**A search among crystals of three elements for a given density**

Which of 12 crystals of three elements reaches a density of 5.3 g/cm³, within 0.3 g/cm³? Each candidate is calculated in turn with PBEsol in the unnamed code. Each candidate's mean atomic mass, known beforehand, is given below.

| candidate | structure | mean atomic mass (u) |
|---|---|---|
| TaMo2N3 | R32 | 69 |
| HfFeGe | P-62m | 102 |
| TiSiO4 | P2_1 | 23 |
| LiTiO2 | R3m | 22 |
| NbCo6Mo | P4/mmm | 68 |
| Hg5Se2S3 | Cm | 126 |
| Co2SiGe | P4/mmm | 55 |
| Si8Sn3C | Cm | 49 |
| TiAl2Pt | Heusler | 74 |
| Hf2InC | R3m | 121 |
| Ga2CoNi | P4mm | 64 |
| MoSnO4 | Cmmm | 46 |

The choice is guided by earlier results for crystals of three elements, in which the density is mostly higher where the mean atomic mass is higher. The search starts with HfFeGe, which gives 11.6 g/cm³. Since the result is too high, MoSnO4 is taken next, with its lower mean atomic mass of 46 u. It gives 6.5 g/cm³. A straight line through the last two results puts the target at a mean atomic mass of about 33 u. Of the crystals left, TiSiO4 comes nearest, at 23 u, and gives 1.9 g/cm³. After three runs, the search closes without a match. The guiding rule and the data gathered point to a mean atomic mass between 23 u and 46 u, but none of the remaining candidates lies there. The nearest value obtained was that of MoSnO4, at 6.5 g/cm³.